At what biaxial strain in the (001) plane does the volume per atom of CoRu (Pm) come to 11.76 Å³, within 0.02 Å³? This is settled by calculations with PBEsol in the unnamed plane-wave code. Calculations are available only at -0.75, 0, +0.75 and +1.5 %.

The search starts at 0 %, which gives 11.90 Å³. It is known that stretching a crystal usually gives it more volume. As the current value is too high, the next run uses −0.75 % and gives 11.76 Å³. This is close enough to the target, and two runs suffice.